At which strain along [0001] under uniaxial stress does the minimum direct gap of InN (wurtzite) reach 0.60 eV, within 0.01 eV? Calculations with HSEsol in VASP 6.6.1 answer this. The geometries come from an earlier PBEsol relaxation. The possible settings are 0, +0.8, +1.6 and +2.4 %, and no others.

A first calculation at 0 % yields 0.68 eV. With the first run at an extreme setting and its value too high, the search can only continue to one side. +1.6 % gives 0.60 eV. That matches 0.60 eV within tolerance, so the search stops here, after two runs.